We look among 14 crystals that contain aluminium for one whose minimum direct gap is 4.385 eV, to within 0.200 eV. Each candidate is calculated separately with LDA in VASP.

The mean atomic mass is known for all candidates. Here it is:

```
candidate            mean atomic mass (u)
AlGa3SbAs3 (Pmm2)                   72.83
ScAl2BN4 (P3m1)                     20.72
CsRbAl2BrCl5 (Imm2)                 52.95
Al2S3 (R-3c)                        30.03
YScAl2O6 (P-3m1)                    28.38
AlTlAsP (Pmm2)                      84.31
LaAl2BiO6 (P4/mmm)                  49.78
LaAlO3 (P-6m2)                      42.78
AlSb (zinc blende)                  74.37
Sc2AlIn2N5 (R3m)                    41.66
AlGaAg2O4 (R-3m)                    47.06
Al3BN4 (P3m1)                       18.47
AlGa6InAs6P2 (Cm)                   66.98
Al4Ge (R-3m)                        36.11
```

Earlier results for crystals that contain aluminium show that those with a higher mean atomic mass mostly have a smaller minimum direct gap. That guides the choice here.

We start with Al3BN4, which gives 4.601 eV.

Above target. Next is YScAl2O6, with a higher mean atomic mass of 28.38 u. Result: 4.352 eV.

So this is the crystal we were looking for.